### Screening crystals that contain sulfur for a target density

The goal is a density of 5.038 g/cm³, within 0.200 g/cm³. We test 12 crystals that contain sulfur one by one, using PBE+D3(BJ) in VASP. The table lists the mean atomic mass of each candidate, which is already known.

| candidate | mean atomic mass (u) |
|---|---|
| In4TeSe2S (Pm) | 97 |
| As2Te2S (R3m) | 87 |
| Bi4Sb4Te5SeS6 (Pm) | 112 |
| Re3WSe2S6 (P3m1) | 91 |
| Zn2Ga2S5 (P-3m1) | 48 |
| SiSnS4 (P2/m) | 46 |
| NbSn3SeS7 (P3m1) | 63 |
| NbW2MoS8 (P3m1) | 68 |
| WMoTeSeS2 (P3m1) | 92 |
| Re3TeSe4S (Cm) | 115 |
| Nb3MoS8 (P-6m2) | 53 |
| Hf3Se2S4 (P-1) | 91 |

For crystals that contain sulfur, mean atomic mass and density mostly rise together in earlier results. A higher mean atomic mass therefore suggests a higher density.

1. A first calculation, for NbW2MoS8, gives 6.381 g/cm³.
2. Too high, so a crystal with a lower mean atomic mass is tried: SiSnS4, at 46 u, which gives 3.773 g/cm³.
3. A straight line gives about 57 u for the mean atomic mass. Among the remaining crystals, Nb3MoS8 (53 u) is nearest. The result is 4.754 g/cm³.
4. Since the value is too low, we try NbSn3SeS7. Its mean atomic mass of 63 u is higher. The result is 4.901 g/cm³.

This crystal is the one sought, and the search stops.